Find the pressure for which the volume per atom of VBiSe4 (Cm) is 22.488 Å³, to within 0.040 Å³. The volume per atom comes from LDA calculations in CP2K. The available settings are 0, 0.5, 1 and 2 GPa. There are no runs at any other setting.

At 0 GPa, the result is 22.725 Å³.

We know that pressure lowers the volume per atom. With the current value too high, that points to 1 GPa, and the run there gives 22.245 Å³.

A straight line through the last two runs reaches the target at about 0.49 GPa. The nearest available setting is 0.5 GPa, which gives 22.469 Å³.

That meets the target of 22.488 Å³ within the tolerance, which ends the search.

For reference, the runs just described, in the order they were carried out:

| pressure (GPa) | volume per atom (Å³) |
|---|---|
| 0 | 22.725 |
| 1 | 22.245 |
| 0.5 | 22.469 |